The biaxial strain in its plane is varied until the calculated film height of AlAuSe2 (single layer) comes within 0.01 Å of 3.11 Å. All runs use rSCAN in GPAW. Results may be obtained at 0, +0.75, +1.5 and +3 %, but not at intermediate or other settings.

A first calculation at 0 % gives a value of 3.23 Å. At the limit of the range the value obtained was higher than required. The search therefore moves inward to +1.5 %, for which the calculation gives 3.17 Å.

The straight line through the two most recent points crosses the target at about +3.00 %. A run at +3 %, the nearest available setting, gives 3.11 Å. This result lies within the tolerance, and the search ended.